We calculate the bulk modulus of 11 crystals of space group P-62m that contain magnesium one by one with PET-OMAD-S in UPET 0.3.1 until one reaches 10.4 GPa within 2.0 GPa. For each candidate, the mean nearest-neighbour distance is already known from earlier calculations:

| candidate | mean nearest-neighbour distance (Å) |
|---|---|
| MgBe9Ga2 | 2.299 |
| Mg6Se5S | 2.672 |
| Mg4PCl5 | 2.492 |
| Mg2Be9Ga | 2.297 |
| Mg4PI5 | 2.673 |
| Mg6Te3Se2S | 2.762 |
| Mg5Cd | 3.097 |
| Mg6SeS5 | 2.585 |
| Na5Mg | 3.523 |
| NaMg5 | 3.194 |
| Mg4PBr5 | 2.568 |

The choice follows a trend from earlier results for crystals of space group P-62m that contain magnesium: where the mean nearest-neighbour distance is larger, the bulk modulus is mostly lower.

The first candidate is Mg4PCl5, and its bulk modulus comes out at 35.8 GPa.

The result is too high, so we move to a crystal with a larger mean nearest-neighbour distance: Mg6Te3Se2S, with 2.762 Å. It gives 56.5 GPa.

Against the rule of thumb, Mg6Te3Se2S takes us further from the target. The mean nearest-neighbour distance is clearly not all that counts, and we go on. We are above the target and move to a larger mean nearest-neighbour distance: Na5Mg, at 3.523 Å, yields 10.2 GPa.

This is the crystal in question, and the search ends after three runs.